The task is to find, among 12 crystals that contain silicon, a crystal with a formation energy of −1.97 eV/atom give or take 0.09 eV/atom. We work through the candidates one by one, using r2SCAN in VASP.

For each candidate, the volume per atom is already known from earlier calculations. The values are collected in the following table.

```
candidate    structure  volume per atom (Å³)
W2Mo2Si5Ge3       Amm2                 14.03
SiSn              C2/c                 26.82
SiGe2Sn            R3m                 24.96
ZrMoSi           P-62m                 16.82
HfSiO4        I4_1/amd                 10.68
LaOs2Si2        I4/mmm                 17.96
K8SiSn3O12          Pm                 16.64
CoNiSi        P6_3/mmc                 10.50
Si3Ge4Pb          Pmm2                 23.55
ZrHfSiGe          Pmm2                 18.47
TiNbSi4           Amm2                 14.52
SiGe5P8             Pm                 22.75
```

Among crystals that contain silicon, a larger volume per atom usually goes with a higher formation energy, according to earlier results. This helps us decide which candidate to try next.

1. The first candidate is SiGe5P8, and its formation energy comes out at 0.21 eV/atom.
2. The result is above the target. We therefore move to a smaller volume per atom and try HfSiO4 (10.68 Å³), which gives −3.53 eV/atom.
3. Joining the last two results with a straight line points to a volume per atom of about 15.71 Å³. Among the remaining crystals, K8SiSn3O12 is closest with 16.64 Å³. It yields −1.96 eV/atom.

So this crystal is the one we were searching for, and we can stop here.